The maximum instantaneous d-shell moment of crystals of space group P-4m2 and the search for a target value

The aim was to find, among 10 crystals of space group P-4m2, a crystal with a maximum instantaneous d-shell moment of 1.888 μB within 0.090 μB. Calculations used PBEsol+DMFT in w2dynamics, one candidate after another. The structures used here had been relaxed with PBEsol. The calculations assume a paramagnet at 600 K.

For each candidate, the maximum lasting d-shell moment is known from earlier calculations, as shown in the following table.

```
candidate      max. lasting moment of a d shell (μB)
Mn3Pt                                           2.94
Mn4Co2SiGe                                      2.83
ZnCuS2                                          0.04
Ti2MnAl2FePd2                                   0.73
Ti2MnAl2FeNi2                                   0.48
In2Ni2SnSb                                      0.04
Mn4Co2SiPb                                      3.06
Ti2MnAl2FePt2                                   1.01
CrPt2W5                                         0.89
Mn4Co2SiSn                                      3.08
```

For crystals of space group P-4m2, earlier results show that the maximum instantaneous d-shell moment is mostly larger where the maximum lasting d-shell moment is larger. The search made use of this. We began with Mn4Co2SiSn, which gives 3.331 μB. The value is too high. The next candidate, Ti2MnAl2FePt2, has a smaller maximum lasting d-shell moment of 1.01 μB and gives 1.861 μB. Its value matches 1.888 μB within the tolerance, so this crystal is the one we looked for.